**Crystals of three elements: locating a target minimum direct gap**

Among 15 crystals of three elements, the one sought has a minimum direct gap of 6.594 eV, allowing 0.200 eV. Its minimum direct gap is obtained candidate by candidate with PBEsol in VASP 6.6.1.

Known values of the formation energy from earlier calculations are collected for all candidates here.

| candidate | formation energy (eV/atom) |
|---|---|
| LaTaO4 (C2/m) | -3.22 |
| ScAuO3 (C2/c) | -1.82 |
| MgTa2O6 (P-42_1m) | -2.94 |
| WMoO6 (P2_1/c) | -2.07 |
| CsBr2Cl (P4/mmm) | -1.14 |
| BeCuN (P2_1/c) | -0.41 |
| Nb2Te2O9 (Fdd2) | -1.95 |
| LiH2N (I-4) | -0.58 |
| ThCs2F6 (P-62m) | -3.61 |
| ZnSe2O5 (C2/c) | -1.01 |
| K2ZnF4 (I4/mmm) | -2.62 |
| ZrMoO5 (Pm) | -2.56 |
| Si5Ge6Sn (C2) | 0.03 |
| CsNa3O2 (C2/m) | -1.14 |
| Cd8SeS7 (P3m1) | -0.61 |

Among crystals of three elements, a higher formation energy has mostly gone with a smaller minimum direct gap in earlier results, and the search uses this to choose.

A first calculation, for ZnSe2O5, yields 3.237 eV. Since the result falls short of the target, MgTa2O6 follows, its formation energy being lower at -2.94 eV/atom. The result is 3.345 eV. The value is below the target. A candidate with a lower formation energy, ThCs2F6 at -3.61 eV/atom, gives 6.490 eV. This is the crystal the search was looking for, found after three runs.